Using Quantum ESPRESSO and PBEsol, the linear thermal expansion coefficient at 300 K of 16 crystals that contain sulfur is calculated one candidate at a time until a value of 5.5 ×10⁻⁶/K within 0.8 ×10⁻⁶/K is found. Values of bulk modulus from earlier calculations are available for all candidates. They are given below.

```
candidate  structure  bulk modulus (GPa)
Ba3SrS4        Pm-3m                47.9
CaS        rock salt                61.8
CdS        NiAs type                82.7
Zn2SO          P-4m2               105.1
MgS        rock salt                78.3
Sc4SN3         Pm-3m               175.9
HfS2           Fd-3m                44.7
NaLi3S2        Pn-3m                37.9
HfSO           P2_13               152.9
CdHgSeS         P3m1                55.3
Na7LiS4        P-43m                30.6
Li8Te3S        Pm-3m                30.0
YPbS2         P4/mmm                74.9
KNbS2       P6_3/mmc                79.0
MgSiS3           R-3                84.9
TiS        NiAs type               154.9
```

A trend is known from earlier results for crystals that contain sulfur: a higher bulk modulus mostly goes with a smaller linear thermal expansion coefficient at 300 K. It is applied here to guide the choice.

For MgSiS3, the first candidate, a linear thermal expansion coefficient at 300 K of 9.8 ×10⁻⁶/K is obtained. A higher bulk modulus is sought because the last value is too high. The candidate Zn2SO (105.1 GPa) is taken and gives 5.9 ×10⁻⁶/K. This crystal is therefore the one sought, and the search ends after two runs.